Which of these 13 films with (001) faces has an electron affinity of 2.7 eV, within 0.2 eV? I calculated the electron affinity one candidate at a time with PBE in GPAW 26.7.0. All structures come from an earlier relaxation with PBEsol. Earlier calculations give the band gap of every candidate, listed below.

| candidate | crystal structure | film | band gap (eV) |
|---|---|---|---|
| Ta3N5(001) | – | 10 Å, Ta at the surface | 1.21 |
| RbSO2F(001) | P2_1/m | 6.8 Å | 4.42 |
| AlHO2(001) | Pa-3 | 11.9 Å | 4.31 |
| Sb2O3(001) | Pccn | 5.4 Å | 0.55 |
| ZnO(001) | rock salt | 4.3 Å | 0.84 |
| Li2CO3(001) | C2/c | 8.4 Å | 5.06 |
| BaLa2HfO6(001) | – | 9 Å, La at the surface | 2.89 |
| SiGeO4(001) | P2_1 | 14.1 Å | 2.95 |
| YGaO3(001) | C2/m | 6.0 Å | 2.24 |
| LiInO2(001) | I4_1/amd | 9.3 Å | 1.15 |
| Ti2SeO3(001) | – | 9 Å, Se at the surface | 1.67 |
| AlGaInN3(001) | P2_1 | 9.8 Å | 1.69 |
| AlN(001) | rock salt | 4.0 Å | 3.00 |

Among films with (001) faces, a larger band gap has mostly gone with a smaller electron affinity in earlier results, so the search uses that as a guide. Candidate 1 is SiGeO4(001), with an electron affinity of 5.1 eV. Too high. Going to a larger band gap, I picked Li2CO3(001) (5.06 eV), which gives 1.0 eV. A linear estimate from the two most recent results suggests a band gap of approximately 4.19 eV. The nearest remaining candidate is AlHO2(001), with 4.31 eV, which yields 2.6 eV. So this crystal is the one, and no further candidates need checking.